## Finding the pressure that gives Na3InSe2 (Pmmm) the lattice parameter c we want

You wanted to know at which pressure Na3InSe2 (Pmmm) has a lattice parameter c of 8.1566 Å, to within 0.0100 Å. I ran r2SCAN in the unnamed plane-wave code at several settings to find out. Keep in mind that the calculations can only be done at 0, 0.5, 1 and 2 GPa.

The first run, at 0 GPa, gave 8.4301 Å. With the current value too high, and given that pressure usually shortens the lattice parameters, the sensible next step was 1 GPa. It produced 8.2796 Å. The last two runs, joined by a straight line, point to roughly 1.82 GPa. I used 2 GPa, the closest available, and it gave 8.1630 Å. Since that falls inside the tolerance, no further runs were needed. In total it took three runs.

All of the runs above are collected here in the order I ran them.

| pressure (GPa) | c (Å) |
|---|---|
| 0 | 8.4301 |
| 1 | 8.2796 |
| 2 | 8.1630 |